Using PBE in CP2K, we search for the biaxial strain in the (100) plane at which the volume per atom of ZrSb2 (Fddd) comes to 23.559 Å³, allowing a deviation of 0.030 Å³. Our calculations admit no settings other than -2.25, -1.5, -0.75 and 0 %.

The search opens with a run at 0 %. It yields 23.968 Å³.

The value so far is too high. Since stretching a crystal usually gives it more volume, the next run moves to -1.5 %, which gives 23.556 Å³. With this value inside the tolerance, the search stops. It takes two runs in all.